The aim was to find which of 12 crystals of space group Pmc2_1 had a formation energy of −1.839 eV/atom, within 0.050 eV/atom. The formation energy was calculated for one candidate at a time with PBEsol in VASP 6.6.1. The mean atomic mass of each candidate was already known and is listed below.

| candidate | mean atomic mass (u) |
|---|---|
| PdPtGe2 | 112 |
| Cd2SeS | 84 |
| ScNbSiGe | 60 |
| Mg3NiSi2O8 | 23 |
| GaAlSb2 | 85 |
| PdIrSi2 | 89 |
| ScTaSiGe | 82 |
| ScVSiGe | 49 |
| Ca2ZrHfS6 | 54 |
| VPt2Si3 | 88 |
| ZnCdSiO4 | 39 |
| HfTi3Si4 | 54 |

Among crystals of space group Pmc2_1, earlier results had shown that the formation energy was mostly higher where the mean atomic mass was higher. The candidates were picked with this in mind.

The first candidate was GaAlSb2, with a formation energy of −0.102 eV/atom. Too high, so the search moved to a lower mean atomic mass, choosing ZnCdSiO4 at 39 u. It gave −1.844 eV/atom. This crystal met the target within the tolerance, so the search ended here.